Here the goal is a density of 6.7 g/cm³ for MgO (rock salt), to within 0.2 g/cm³, by adjusting the share of Mg replaced by Cd. I did the calculations with PET-OMat-S in UPET 0.3.1. Runs are only possible at 0, 25, 50, 75 and 100 %, so I'll stick to those.

My first run was at 25 %, which gives 4.7 g/cm³. The value is below the target, and with a single point I can't tell the direction, so I tried 0 % next, which gives 3.5 g/cm³. From a linear estimate on the last two runs, the target should be at about 67 %. I went with 75 %, the nearest option, and it gives 6.8 g/cm³. That is within the tolerance, so I stopped there.

I've put every run from above into the table below, in chronological order.

| share replaced (%) | density (g/cm³) |
|---|---|
| 25 | 4.7 |
| 0 | 3.5 |
| 75 | 6.8 |